### Looking for the biaxial strain in the (111) plane that gives ZnTe (zinc blende) the wanted minimum direct gap

Looking for the biaxial strain in the (111) plane that puts the minimum direct gap of ZnTe (zinc blende) at 1.799 eV to within 0.010 eV, using GLLB-SC calculations in GPAW 26.7.0. Structures come from an earlier relaxation with PBE. The available settings are limited to -1, 0, +1 and +2 %, and the answer must be sought among these.

First run at 0 %: 1.761 eV. Below target. A second run at +1 % should show the direction. It gives 1.594 eV. That went the wrong direction. Next is −1 % on the other side, which gives 1.794 eV. Close enough to 1.799 eV, so we're done.

All runs so far, in the order we ran them:

```
strain (%)  minimum direct gap (eV)
0                             1.761
1                             1.594
−1                            1.794
```